Locating the pressure at which B2PN (Pmm2) attains a given minimum direct gap

The pressure at which the minimum direct gap of B2PN (Pmm2) attains 1.48 eV, within 0.01 eV, was located by means of rev-vdW-DF2 calculations in Quantum ESPRESSO. Runs are available at 0, 0.5, 1 and 1.5 GPa and at no other settings.

The first run was performed at 0 GPa and gave 1.57 eV. An extreme setting was used for the first run, and its value exceeded the target. The remaining candidates therefore all lay to one side of it. Moving to 1 GPa gave 1.51 eV. The last two results, joined by a straight line, point to about 1.50 GPa. A calculation at the nearest available setting, 1.5 GPa, gave 1.48 eV. The result is within the tolerance, and no further runs were needed. In total the search took three runs.